### Matching a prescribed band gap within a set of films that contain gallium

To find which of 12 films that contain gallium reaches a band gap of 1.813 eV within 0.100 eV, the candidates are calculated one by one with r2SCAN in VASP. Values of the mean nearest-neighbour distance, known from earlier calculations, are collected below for all candidates.

```
candidate        crystal structure    film  mean nearest-neighbour distance (Å)
AgGaS2(110)                  I-42d   4.1 Å                                2.267
GaHgSbTe(11-20)                R3m   6.6 Å                                2.661
GaB2N3(100)                   Imm2   6.8 Å                                1.583
Ga6SbAs5(10-10)               P31m   6.1 Å                                2.445
Ga2InAs2P(100)                Imm2   8.1 Å                                2.405
YGa3(111)               Cu3Au type  12.2 Å                                2.893
GaInTe2(11-20)                R-3m   6.4 Å                                2.812
AlGaIn4N6(010)                  Cm  10.2 Å                                1.981
GaB2As3(100)                  Imm2   7.2 Å                                2.109
GaInAsN(11-20)                 R3m   3.6 Å                                2.085
Ga5As2P3(100)                   C2  17.5 Å                                2.396
GaAs(001)                     Pa-3  10.6 Å                                2.399
```

Within films that contain gallium, earlier results show that the band gap is mostly smaller where the mean nearest-neighbour distance is larger. This tendency guides the selection.

The first candidate is GaB2As3(100), with a band gap of 0.692 eV. With the value too low, GaB2N3(100) follows, having a smaller mean nearest-neighbour distance of 1.583 Å. It gives 2.437 eV. Since the value is too high, a crystal with a larger mean nearest-neighbour distance is chosen next. This is AlGaIn4N6(010), with 1.981 Å, and it gives 1.000 eV. After three runs, the search ends without a match. Going by the results so far and the rule that guided the search, the wanted crystal should have a mean nearest-neighbour distance between 1.583 Å and 1.981 Å, yet none of the untried candidates falls in that range. The closest result was that of GaB2N3(100), with 2.437 eV.